For AlN (wurtzite), the density depends on the biaxial strain in the (10-10) plane. The aim is a density of 3.122 g/cm³, within 0.006 g/cm³. We calculate it with CHGNet 0.3.0 in the chgnet package. Runs are possible at 0, +1, +2 and +3 %, and at no other setting.

The search starts at 0 %, which gives 3.203 g/cm³. So far the result is too high. It is known that stretching a crystal usually lowers its density. The search therefore moves to +2 %. The value there is 3.142 g/cm³. On a linear estimate, the target lies at about +2.7 %. The nearest setting we can use is +3 %. There the value is 3.110 g/cm³. The target of 3.122 g/cm³ falls between the results of +2 % and +3 %, which are adjacent settings. Both miss the tolerance. We therefore report +3 % as the closest, with 3.110 g/cm³. A linear estimate gives about +2.6 % for the target.